Calculations with PET-OMAD-S, carried out in UPET, are used to find the share of N replaced by S at which Zr2HfTiN4 (P2/m) has a distance to the site's neighbours of 2.2301 Å, to within 0.0100 Å. At settings other than 0, 6.25, 12.5 and 25 %, no runs could be done.

At 25 %, the first calculation yields 2.4850 Å.

Since the search began at an end of the range and the result there is too high, only one side of the range is left to examine. The calculation at 12.5 % gives 2.4248 Å.

The direction was correct, the step too small. Continuing to 6.25 % gives 2.4151 Å.

Since the result moved toward the target without reaching it, the next run is made further on, at 0 %. It yields 2.2309 Å.

The deviation from the target is now within the tolerance, and the search is concluded.